The target is a minimum direct gap of 2.15 eV for Cd2TeSe (P3m1), within 0.05 eV, and the variable to adjust is the thickness of a film with (11-20) faces. Each run was a calculation with LDA in VASP 6.6.1. Because the available runs cover just 4.4, 6.6, 8.8 and 11 Å, the question can only be answered to the resolution of these settings.

At 8.8 Å, the first calculation gives 1.48 eV. The value is below the target, but with only one result the direction is unclear, so I tried 11 Å next, which gives 1.22 eV. The value moved away from the target, so 6.6 Å, on the opposite side, was tried next and gives 1.66 eV. The value moved towards the target without reaching it, so 4.4 Å was tried next and gives 2.13 eV. This lies close enough to the target of 2.15 eV, and the search was therefore stopped after four runs.